Objective: find the strain along [11-20] under uniaxial stress at which the density of NbN (NiAs type) reaches 8.20 g/cm³, within 0.01 g/cm³. Method: r2SCAN calculations in the unnamed code. Calculations can be carried out for -1.5, 0, +1.5 and +3 % only, and at no other setting.

Starting at +1.5 %, the calculation gives 8.27 g/cm³. Value so far: too high. Known behaviour: stretching a crystal usually lowers its density. Next setting: +3 %, result 8.20 g/cm³. This satisfies the tolerance, so no further runs are needed. Total: two runs.